## Finding the biaxial strain in its plane at which HfBrN (single layer) reaches a target film height

At what biaxial strain in its plane does HfBrN (single layer) reach a film height of 5.826 Å, within 0.009 Å? Calculations with PBEsol in GPAW 26.7.0 can answer that, as follows. Runs can be set up at 0, +1, +2 and +3 %, but not at any setting other than these.

I started at +3 %, which gives 5.700 Å.

The first run used a setting at one end of the range, and its value came out too low. That leaves only the settings on one side, so the next run uses +1 %. It gives 5.798 Å.

Fitting a straight line to the last two runs gives roughly +0.4 %. Taking the nearest available setting, 0 %, the result is 5.845 Å.

The search ends without a match. Settings 0 % and +1 % are neighbours, and their results bracket 5.826 Å, yet both fall outside the tolerance. Of the two, 0 % comes closest at 5.845 Å. Interpolating linearly between them puts the target at roughly +0.4 %.

Here are all the runs described above, in the order they were made:

| strain (%) | height (Å) |
|---|---|
| 3 | 5.700 |
| 1 | 5.798 |
| 0 | 5.845 |